Calculations with GPAW 26.7.0 at the PBE level are employed to determine the thickness of a hydrogen-capped film with (11-20) faces at which the electron affinity of Si3Sn (P3m1) equals 3.455 eV within 0.020 eV. Only the settings 6.1, 8.1, 10.1 and 12.2 Å are accessible to the calculations, which restricts the comparison to these points.

The search begins at 8.1 Å, where the result is 3.268 eV.

This value is too low, and since a single run cannot show which direction to take, a second run is made at 10.1 Å, giving 3.460 eV. This lies within the tolerance, and the search ended there.